The aim is to find the strain along [11-20] under uniaxial stress at which Ga2InN3 (P6_3mc) has a band gap of 1.58 eV, to within 0.01 eV. Each trial setting is calculated with HSE06@PBE using GPAW. The structures were not relaxed with the method used for these calculations. They come from an earlier relaxation with r2SCAN. Runs are available at 0, +1, +2 and +3 % and at no other settings.

The search opens with a run at +1 %, which gives 1.61 eV.

The result is too high, but a single run says nothing about which way to go. A second run at +2 % gives 1.58 eV. The result is close enough to the target of 1.58 eV, and no further runs are needed.